# Setting the pressure to obtain a target density for LiNbO3 (R-3)

The task is to find the pressure at which LiNbO3 (R-3) has a density of 4.47 g/cm³, to within 0.03 g/cm³, using calculations with PBEsol in Quantum ESPRESSO 7.5. The calculations in this exercise can only be run at the following settings: 0, 4, 8 and 12 GPa.

At 12 GPa, where we start, the calculation gives 4.97 g/cm³. Our current result is too high, and we know that pressure raises the density. This tells us which side of the range to search, and the next run, with 8 GPa, gives 4.82 g/cm³. A linear estimate from the last two runs puts the target at roughly -1.3 GPa. The nearest setting available is 0 GPa, which gives 4.45 g/cm³. That meets the target of 4.47 g/cm³: at 0 GPa the value is 4.45 g/cm³, and the search ends after three runs.